**Searching single layers for a target electron affinity**

We look among 12 single layers for an electron affinity of 3.97 eV, within 0.05 eV. The electron affinity is computed for a single candidate at a time, using TPSS in VASP. The structures themselves were not relaxed here. That was done before, with PBEsol.

Earlier calculations supply one number per candidate: its band gap. The table gives these numbers.

```
candidate  band gap (eV)
WMoO4              1.174
Sb2S3              1.307
GeS                1.393
Hf4SeS7            1.069
WMoS2O2            1.287
PdSeO3             1.315
Hf2Se3S            0.606
BiSbS3             1.575
BiPS3              0.839
In2S3              1.966
BiAsS3             1.466
As2Te3             0.671
```

Among single layers, a larger band gap mostly goes with a smaller electron affinity, according to earlier results. The search uses this to pick the next candidate.

We start with As2Te3. The result is 4.04 eV. The result is above the target. We turn to a crystal with a larger band gap: BiPS3, at 0.839 eV. Its result is 4.78 eV. BiPS3 breaks the rule of thumb. Its result is further from the target. Other things besides the band gap matter. The search continues. To bring the value down, we need a larger band gap. Sb2S3 has 1.307 eV and gives 4.07 eV. Fitting a straight line to the last two results gives a band gap of about 1.373 eV. So GeS is next, at 1.393 eV. Its result is 3.14 eV. A linear estimate puts the ideal band gap at about 1.316 eV. Among those left, PdSeO3 is nearest with 1.315 eV. It gives 3.99 eV. That matches the target of 3.97 eV. The search ends here, after five runs.